### Finding the biaxial strain in the (100) plane that gives AlCuTe2 (I-42d) a chosen volume per atom

Runs with HSE06 in the unnamed code are used to find the biaxial strain in the (100) plane that brings the volume per atom of AlCuTe2 (I-42d) to 28.36 Å³, within 0.07 Å³. Calculations are available only at -3, -1.5, 0, +1.5 and +3 %.

Starting at -3 %, the value is 26.88 Å³.

-1.5 % comes next and gives 27.28 Å³. It was chosen because the value so far is too low and stretching a crystal usually gives it more volume.

The last two runs, joined by a straight line, point to about +2.5 %. At +3 %, the nearest available setting, the value is 28.37 Å³.

The search therefore ends, since the result is within the tolerance.